Adjusting strain along [001] under uniaxial stress to bring Au2PdPt (P2/m) to a target Fermi velocity

Aim of these runs: find the strain along [001] under uniaxial stress at which the Fermi velocity of Au2PdPt (P2/m) comes to 4.90 ×10⁵ m/s within 0.01 ×10⁵ m/s. Method: PBE, program: VASP. Runs are possible at 0, +0.5, +1 and +1.5 % only, so I have to work with those points.

Starting point: 0 %, giving 4.96 ×10⁵ m/s.

Result of the first run too high, and that run used the extreme setting at its end of the range. So I can only move one way. +0.5 % gives 4.93 ×10⁵ m/s.

From a straight line through the last two runs the target should lie at about +1.00 %. At +1 %, the closest I can use, I get 4.90 ×10⁵ m/s.

The result matches the target of 4.90 ×10⁵ m/s closely enough, so I end the search.

Table of all runs so far, in the order made:

```
strain (%)  mean Fermi velocity (×10⁵ m/s)
0                                     4.96
0.5                                   4.93
1                                     4.90
```